## Among crystals of three elements, a crystal with the wanted refractive index

Which of 11 crystals of three elements has a refractive index of 1.267, within 0.060? The refractive index is calculated with PBE in Quantum ESPRESSO 7.5, one candidate at a time. For each candidate, the band gap is already known from earlier calculations and is given below.

```
candidate     structure  band gap (eV)
Si5PbC6            P31m          2.025
Li4H3Cl           Pm-3m          4.053
BaBrCl           P4/nmm          4.407
SiGeS4              I-4          2.352
Al2InP3            Pmm2          1.545
Cs2SiF6           Fm-3m          6.879
NaHO             P2_1/m          2.815
LiMgAs     half-Heusler          1.369
AsH4F            P6_3mc          4.932
CaPtF6              R-3          2.539
BaSb2O6           P-31m          2.838
```

Since earlier results for crystals of three elements show that those with a larger band gap mostly have a lower refractive index, the band gap of each candidate offered a guide to where its refractive index would lie.

Starting with NaHO, the calculation gives 1.529.

The result is too high. Turning to a larger band gap, the next candidate is Li4H3Cl (4.053 eV), which gives 1.896.

The rule of thumb does not hold for Li4H3Cl, whose result moved away from the target. Other factors besides the band gap play a part, and the search goes on. With the value too high, a candidate with a larger band gap follows. AsH4F, whose band gap is 4.932 eV, gives 1.271.

This matches the target of 1.267, so the search stops with this crystal.